Using MACE-MPA-0 in MACE, we calculate the maximum zone-centre phonon frequency without LO shift of candidates from a set of 12 crystals of space group P2, one at a time, until one lies within 30 cm⁻¹ of 792 cm⁻¹.

For each candidate, the mean nearest-neighbour distance is known from previous calculations:

| candidate | mean nearest-neighbour distance (Å) |
|---|---|
| Zn2TeSe | 2.571 |
| AlSiGeO6 | 1.672 |
| LaYTa2O8 | 2.006 |
| TiSiGeO6 | 1.689 |
| HfTi2VO8 | 1.898 |
| HfTi3Si6Ge2 | 2.601 |
| ZrVMoSi6 | 2.532 |
| HfSiGeO6 | 1.703 |
| Zr2TiTaSi8 | 2.582 |
| AlAgMo2O8 | 1.895 |
| TiVWGe6 | 2.628 |
| ZrSiGeO6 | 1.709 |

We can use a trend from earlier results here. For crystals of space group P2, those with a larger mean nearest-neighbour distance mostly have a lower maximum zone-centre phonon frequency without LO shift.

1. Our first candidate, Zn2TeSe, gives a maximum zone-centre phonon frequency without LO shift of 201 cm⁻¹.
2. Since the result is too low, the next candidate should have a smaller mean nearest-neighbour distance. We take AlAgMo2O8 (1.895 Å) and get 806 cm⁻¹.

This crystal meets the target of 792 cm⁻¹ within the tolerance, so we stop after two runs.